Matching a required uniaxial stress of Al4SbAsP2 (Pmm2) through the strain along [010] under uniaxial stress

For Al4SbAsP2 (Pmm2), the strain along [010] under uniaxial stress was varied to bring the uniaxial stress to -1.1 GPa, within 0.2 GPa. Each run was an r2SCAN calculation in VASP. Calculations could be done only for the settings -2, -1, +1 and +2 %, and no values between or beyond these were available.

The first run, at -2 %, gave -2.5 GPa. At this point the value was too low. From physics, more stretching needs more tensile stress. Following this, +1 % was run next and gave 1.1 GPa. A straight line through the last two runs reached the target at about -0.8 %. The nearest available setting was -1 %, which gave -1.2 GPa. This was within the tolerance of the target, so the search ended.